## Biaxial strain in the (0001) plane required for a chosen in-plane stress in Ga3AsN2 (P3m1)

At what biaxial strain in the (0001) plane does the in-plane stress of Ga3AsN2 (P3m1) reach 2.50 GPa, within 0.30 GPa? We answer this with r2SCAN calculations in VASP. Only -1, -0.5, +0.5 and +1 % can be used as settings for the runs.

A first calculation at -0.5 % yields -1.33 GPa.

More stretching needs more tensile stress, as is well established. With the value too low, the search moves to +1 % and obtains 2.59 GPa. That meets the tolerance, and the search finishes after two runs.